Calculations with PET-OMat-S in UPET 0.3.1 serve to find the strain along [001] under uniaxial stress at which the volume per atom of TaNbCo4 (F-43m) equals 12.64 Å³ within 0.01 Å³. Runs could be performed at -1, 0, +1 and +2 % and at no other settings.

At +1 %, the first run yields 12.69 Å³. The value so far is too high. Since stretching a crystal usually gives it more volume, the next setting is 0 %, which gives 12.64 Å³. This falls within the tolerance, which concludes the search.